For Au2P3 (C2/m), the share of P replaced by As is to be found at which the maximum zone-centre vibration frequency equals 242.14 cm⁻¹ within 10.00 cm⁻¹. Runs are made with PET-OMat-S in UPET. Calculations are available only at the settings 16.7, 66.7, 83.3 and 100 %.

The first run, at 66.7 %, gives 382.96 cm⁻¹. This is too high. Since one run does not show which direction to take, a second run is made at 83.3 %, giving 310.79 cm⁻¹. A straight line through the last two runs reaches the target at about 99 %. The nearest available setting, 100 %, gives 248.29 cm⁻¹. With this result inside the tolerance, the search is complete after three runs.